## Search among crystals that contain molybdenum for a given formation energy

Using SCAN in GPAW, candidates from 11 crystals that contain molybdenum are calculated one after another until one has a formation energy of −1.03 eV/atom, within 0.04 eV/atom.

The volume per atom of each candidate, known from earlier calculations:

```
candidate  structure  volume per atom (Å³)
WMo             Cmmm                 15.57
ZrMoN2         P-6m2                 11.05
HfMoP2         P-3m1                 15.86
Al4CuMo       I4/mmm                 17.32
ReMoP2         P-3m1                 14.10
TiMoN2         P-6m2                  9.80
MoP          WC type                 14.34
TaW2Mo          Pmmm                 15.98
TaMo       CsCl type                 16.42
HfMoN2         P-6m2                 10.82
FeMoP2         P-3m1                 13.00
```

Earlier results for crystals that contain molybdenum show that those with a larger volume per atom mostly have a higher formation energy. This guides the choice here.

The first candidate is MoP. Its formation energy comes out at −0.66 eV/atom.

That is too high, so a crystal with a smaller volume per atom is next: FeMoP2, at 13.00 Å³. It gives −0.43 eV/atom.

The rule of thumb fails for FeMoP2, whose result moved off target. Since volume per atom is not all that counts, more candidates follow. Being above the target, this pointed towards a smaller volume per atom, so I took HfMoN2 next, with a volume per atom of 10.82 Å³, and got −1.02 eV/atom.

With this result the search is complete: this crystal meets −1.03 eV/atom.